Solving for strain along [010] under uniaxial stress: the minimum direct gap of AlIn2Se3 (P1)

At which strain along [010] under uniaxial stress does the minimum direct gap of AlIn2Se3 (P1) reach 1.359 eV, within 0.020 eV? r2SCAN+D3(BJ) calculations in VASP answer this. Runs are possible at 0, +1.2, +2.4 and +3.6 %, and at no other setting.

The search begins at +2.4 %, which gives 1.208 eV. This falls short of the target, and one point cannot tell the direction. A second run at 0 % gives 1.403 eV.

Between 0 % and +2.4 % the value crosses the target, so we pick +1.2 %. The result is 1.309 eV. No available setting meets the tolerance. The neighbours 0 % and +1.2 % bracket the target 1.359 eV, and 0 % comes closest with 1.403 eV. Linear interpolation between them puts the target at about +0.6 %.

The following table collects the runs in the sequence in which they are carried out.

| strain (%) | minimum direct gap (eV) |
|---|---|
| 2.4 | 1.208 |
| 0 | 1.403 |
| 1.2 | 1.309 |